Band gap of CdS (zinc blende) as a function of thickness of a film with (110) faces

The objective is a band gap of 2.037 eV for CdS (zinc blende), to within 0.030 eV, by adjusting the thickness of a film with (110) faces. Each run is an rSCAN calculation in VASP 6.6.1. All crystal structures had been relaxed with PBE before the present calculations were made. Only the following settings can be evaluated: 4.2, 6.3, 8.4 and 10.5 Å.

A first calculation at 4.2 Å yields 2.428 eV. The first run used the setting at one end of the available range, and its result was too high. Only settings on one side therefore remain, and the next run uses 6.3 Å. It gives 2.094 eV. The direction was correct but the step too short. Continuing to 8.4 Å gives 2.020 eV. The result agrees with the target of 2.037 eV within the tolerance, so no further runs are needed.